Using MACE-MPA-0 calculations in MACE, one crystal at a time, we look among 11 crystals that contain gallium for an elastic constant C11 of 73.0 GPa, within 10.0 GPa.

From earlier calculations we have the volume per atom for each candidate. These values are shown below.

```
candidate	structure	volume per atom (Å³)
GaCu2BiO4	P-3m1	14.22
Be4GaRe	F-43m	9.75
Ga5InAs4P2	R3	23.73
TiGaP	P-62m	15.18
AlGaRu2	P4/mmm	13.81
LiGaS2	P3m1	20.70
LuGaIn2O6	P-6m2	13.18
Y2ScGaN4	R-3m	12.59
AlGa2As2N	P3m1	18.78
ScGa3In2N6	P31m	13.56
SrGa3	Cu3Au type	23.52
```

For crystals that contain gallium, earlier results indicate that volume per atom and elastic constant C11 mostly run against each other. A larger volume per atom tends to mean a smaller value of elastic constant C11, and we let this steer the search.

Beginning with Y2ScGaN4, we find 309.3 GPa. This is too high, so we turn to a crystal with a larger volume per atom: SrGa3, whose volume per atom is 23.52 Å³. It gives 58.5 GPa. We are below the target and therefore move to a smaller volume per atom. For LiGaS2, at 20.70 Å³, we find 76.8 GPa. With this result the search ends, since the crystal matches the target of 73.0 GPa.